This search uses MACE-MPA-0 in MACE to find the biaxial strain in the (001) plane at which NbSi2 (Cmcm) reaches a mean nearest-neighbour distance of 2.532 Å within 0.001 Å. Keep in mind that the search is limited to the settings -1.2, 0, +1.2 and +2.4 %, because runs can only be carried out at these.

A first run at −1.2 % returns 2.529 Å. The result so far is too low. Since stretching a crystal usually moves its atoms apart, the next setting should lie on the side that corrects this, so we ran 0 %, which gave 2.532 Å. That is close enough to the target of 2.532 Å, and no further runs were needed. In total the search took two runs.